# Locating a specified longitudinal speed of sound among crystals that contain boron

The task is to find which of 14 crystals that contain boron has a longitudinal speed of sound of 5.5 km/s, within 0.2 km/s. The longitudinal speed of sound is calculated for one candidate at a time with PET-OMat-S in UPET 0.3.1.

For each candidate, the volume per atom is already known from earlier calculations:

```
candidate,structure,volume per atom (Å³)
MnCo2NiB2,Cm,8.873
Ti2SnB,P6_3/mmc,16.163
LuFe2B2C,I4/mmm,10.762
Y4Sc2InBN8,Pm,14.146
Sc3PbB,Pm-3m,20.548
Mg2MnB6,C2/m,8.823
Nb3VB4,Pm,11.029
VZn2BO6,R3,10.043
Al2InB3SbAs5,Cm,20.274
ScAlB2N4,Pm,9.766
Ga3InBAs5,R3m,22.892
MoB,I4_1/amd,10.380
ZrTi2NbB8,Cmmm,9.209
Pt2B,Pnnm,13.312
```

The choice of candidate follows a trend from earlier results for crystals that contain boron: where the volume per atom is larger, the longitudinal speed of sound is mostly lower.

First calculated is MnCo2NiB2. Its longitudinal speed of sound comes out as 6.8 km/s. Since the value is above the target, a crystal with a larger volume per atom is chosen next. This is Nb3VB4, at 11.029 Å³, and it gives 8.6 km/s. The rule of thumb fails for Nb3VB4, whose result is further from the target. Other factors besides volume per atom play a part, and the search continues. With the value too high, Sc3PbB follows, with a larger volume per atom of 20.548 Å³. It yields 5.5 km/s. That is within the tolerance, which ends the search with this crystal.